Calculations with PBEsol in VASP were used to find at which pressure the density of states near the Fermi level of TiMoSnC (Pmm2) came to 1.113 states/eV per atom, within 0.008 states/eV per atom. The available settings were limited to 0, 1.5, 3 and 6 GPa, and no runs were made at other values.

The run at 3 GPa came first and gave 1.022 states/eV per atom. Because the value was too low and the direction of change was not yet known, 1.5 GPa was tried next, with a result of 1.066 states/eV per atom.

From the last two runs, a linear estimate placed the target at roughly -0.1 GPa. The nearest setting available was 0 GPa, which gave 1.109 states/eV per atom. The result lay within the tolerance around the target of 1.113 states/eV per atom, so no further run was made.